### Reaching a target lattice parameter a in HfTi2MoSi4 (Pmm2) by varying the pressure

The question addressed by these PBE calculations in VASP is at which pressure the lattice parameter a of HfTi2MoSi4 (Pmm2) equals 3.572 Å, within a tolerance of 0.001 Å. Only the settings 0, 2, 4 and 6 GPa were available for the runs.

The first run, at 0 GPa, gives 3.584 Å. At this point the result is too high. It is known that pressure usually shortens the lattice parameters. This points the search toward 2 GPa, where the value is 3.582 Å.

The direction was correct, but the step fell short. Continuing to 4 GPa gives 3.574 Å. The last step went in the right direction but not far enough, so the next run is at 6 GPa, further on. It gives 3.569 Å. Both neighbouring settings, 4 GPa and 6 GPa, miss the tolerance, although the target of 3.572 Å lies between their results. The search therefore reports 4 GPa as the closest, with 3.574 Å. Interpolating linearly between the two results gives an estimate of about 4.8 GPa.